The question is which of 11 films with (11-20) faces has a surface energy within 0.1 J/m² of 3.7 J/m². Calculations with PBEsol in GPAW are made for one candidate after another.

The table below lists the mean nearest-neighbour distance for each candidate. The values come from earlier calculations.

| candidate | crystal structure | film | mean nearest-neighbour distance (Å) |
|---|---|---|---|
| SnGeSiC(11-20) | R3m | 3.7 Å | 2.0083 |
| SnPbTeSe(11-20) | R3m | 4.4 Å | 2.8048 |
| Ti2CO(11-20) | R-3m | 4.5 Å | 2.0709 |
| Ga2InSb3(11-20) | P3m1 | 6.6 Å | 2.6738 |
| TiRh(11-20) | R-3m | 5.9 Å | 2.5269 |
| Al3AsN2(11-20) | P3m1 | 4.9 Å | 1.9523 |
| VReB4(11-20) | P-6m2 | 7.1 Å | 1.8599 |
| Ba2Li2CS(11-20) | P-6m2 | 6.2 Å | 2.3476 |
| AlBN2(11-20) | P3m1 | 7.1 Å | 1.5929 |
| ZrBeSi(11-20) | P6_3/mmc | 3.7 Å | 2.3470 |
| SiPbC2(11-20) | R3m | 5.1 Å | 1.8602 |

Within films with (11-20) faces, earlier results show a trend. Those whose mean nearest-neighbour distance is larger mostly have a surface energy that is lower. This trend guides which candidate is taken next. Ti2CO(11-20) is calculated first. The result is 3.0 J/m². A result that is too low calls for a smaller mean nearest-neighbour distance. The candidate VReB4(11-20) has 1.8599 Å. It yields 3.7 J/m². With this result, the target of 3.7 J/m² is met within the tolerance. The crystal sought has thus been found.